We look for the biaxial strain in the (001) plane that brings the in-plane stress of Ta2Co3IrRu2 (C2/m) to 6.2 GPa, with a tolerance of 0.8 GPa. Each run uses PBEsol in VASP 6.6.1. Only the settings -1.5, -0.75, +0.75 and +1.5 % are available for runs.

At -1.5 %, the first calculation yields -10.3 GPa. So far the result is too low. We know that more stretching needs more tensile stress. This tells us which side to search, and the next run uses +0.75 %, which gives 4.5 GPa. The value moved toward the target but did not reach it. You continue to +1.5 % and get 8.7 GPa. The target of 6.2 GPa lies between the results for +0.75 % and +1.5 %, which are neighbours among the available settings. Neither result falls within the tolerance, so the search ends without a match. The closest is +0.75 % with 4.5 GPa, and linear interpolation puts the target at about +1.05 %.